Finding the biaxial strain in the (0001) plane that gives Pb2TeS (R-3m) a target volume per atom

The task is to find the biaxial strain in the (0001) plane at which Pb2TeS (R-3m) has a volume per atom of 31.572 Å³, to within 0.070 Å³. The calculations use PBE in CP2K. Keep in mind that runs are possible only at -1.5, 0, +1.5 and +3 %.

We begin with -1.5 %, which gives 30.706 Å³. The current value is too low, and since stretching a crystal usually gives it more volume, we choose 0 % for the next run. It yields 31.171 Å³. From the last two runs, a straight line suggests +1.3 %. We take the nearest available setting, +1.5 %, and obtain 31.620 Å³. This is close enough to 31.572 Å³, so the search is complete after three runs.